### Selecting from crystals that contain arsenic by transverse speed of sound

The search covers 12 crystals that contain arsenic, with a transverse speed of sound of 2.7 km/s, within 0.1 km/s, as the aim. One candidate at a time is calculated with PET-OMAD-S in UPET 0.3.1.

The mean atomic mass of each candidate is already known and is listed below.

| candidate | mean atomic mass (u) |
|---|---|
| Al2In6AsP7 (P3m1) | 64.66 |
| Al2SbAs (P-4m2) | 62.66 |
| Cd2SiGeAsP3 (P1) | 61.67 |
| GaBSbAs (Immm) | 69.30 |
| Zn2GeSnAs4 (Pc) | 77.72 |
| Sr3Zn6Sb2As4 (C2/m) | 79.89 |
| MgZnGe2As4 (I-4) | 66.83 |
| SrHg2As2 (P-3m1) | 127.73 |
| InAs (NiAs type) | 94.87 |
| MgPbAs2 (P3m1) | 95.34 |
| In2BiAs (I-42d) | 128.39 |
| AlGaBiAs (P3m1) | 95.15 |

For crystals that contain arsenic, earlier results show that a higher mean atomic mass mostly goes with a lower transverse speed of sound, and this guides the choice. First, SrHg2As2 is calculated, giving 1.5 km/s. Since the result is too low, GaBSbAs is taken next, with its lower mean atomic mass of 69.30 u. It gives 2.0 km/s. The result is too low, which points to a lower mean atomic mass. The next candidate is therefore Cd2SiGeAsP3, with a mean atomic mass of 61.67 u, and it gives 2.7 km/s. This is the crystal in question, and no further candidates need be examined.